Calculations with PW91 in FLEUR are used to find which of 16 crystals that contain sulfur has an effective electron mass of 0.346 mₑ, within 0.010 mₑ. They are made for one candidate at a time. The crystal structures had been relaxed beforehand with another method, PBEsol.

We begin from the minimum direct gap of the candidates, available from earlier calculations and listed below.

| candidate | minimum direct gap (eV) |
|---|---|
| Ba3SO2 (I4/mmm) | 1.88 |
| ZnHgS2 (P3m1) | 0.46 |
| ZnBeS2 (P-4m2) | 3.20 |
| BaNa4S2Cl2 (P4/mmm) | 2.53 |
| BaNa4S2Br2 (P4/mmm) | 2.31 |
| CdS (wurtzite) | 1.19 |
| MgZnCdS3 (P3m1) | 1.33 |
| SrS (rock salt) | 2.89 |
| Li5AgSO2 (P4/mmm) | 2.66 |
| MgZnCd2S4 (P3m1) | 1.63 |
| HgPbS2 (P3m1) | 0.90 |
| MgZnPbS3 (P3m1) | 1.66 |
| ZnS (zinc blende) | 2.19 |
| Mg3ZnSeS3 (Pmm2) | 2.65 |
| NaBiS2 (R-3m) | 1.63 |
| NaIn2AgS4 (C2/m) | 1.07 |

Among crystals that contain sulfur, a larger minimum direct gap has mostly gone together with a larger effective electron mass in earlier results, and the search makes use of this. For MgZnCd2S4, the first candidate, the calculation gives an effective electron mass of 0.175 mₑ. The value falls short, so we pick BaNa4S2Br2, whose minimum direct gap is larger at 2.31 eV. It yields 0.341 mₑ. Its result lies within the tolerance of the target, so this is the crystal sought, found after two runs.